Out of 12 indium vacancies, one is sought whose defect formation energy equals 6.32 eV within 0.20 eV. The defect formation energy is computed candidate by candidate with PET-OMat-S+D3(BJ) in UPET. The outward shift of the neighbours of every candidate is known from earlier calculations. The following table collects these values.

| candidate | crystal structure | defect | mean outward shift of neighbours (Å) |
|---|---|---|---|
| GaIn2Sb2As | Pm | In vacancy (site 2 of 4), cell of 23 atoms | -0.4 |
| GaIn3N4 | P3m1 | In vacancy (site 1 of 3), cell of 31 atoms | 0.2 |
| YSc2InN4 | I-4m2 | In vacancy, cell of 31 atoms | 0.1 |
| LiInSe2 | Pna2_1 | In vacancy, cell of 31 atoms | -0.5 |
| Al3In2As5 | R3m | In vacancy (site 2 of 2), cell of 29 atoms | -0.4 |
| Sc2GaInO6 | R3 | In vacancy, cell of 39 atoms | 0.2 |
| Al2Ga3In3N8 | Cm | In vacancy (site 3 of 3), cell of 31 atoms | 0.1 |
| AlGaIn4Sb6 | Pm | In vacancy (site 4 of 4), cell of 23 atoms | -0.3 |
| GaIn5P6 | P3m1 | In vacancy (site 3 of 5), cell of 35 atoms | -0.3 |
| GaIn2P3 | P3m1 | In vacancy (site 1 of 2), cell of 23 atoms | -0.3 |
| AlInSbAs | R3m | In vacancy, cell of 27 atoms | -0.4 |
| In4Se3S | P3m1 | In vacancy (site 4 of 4), cell of 31 atoms | 0.0 |

Earlier results for indium vacancies show that a larger outward shift of the neighbours mostly goes with a higher defect formation energy. This trend guides the choice of candidates.

1. The first candidate is the In vacancy in YSc2InN4. Its defect formation energy comes out as 4.52 eV.
2. The value falls short of the target, so the search moves to a larger outward shift of the neighbours. The next candidate, the In vacancy in GaIn3N4, has 0.2 Å. It yields 6.25 eV.

With this result the sought crystal is found. The search is complete.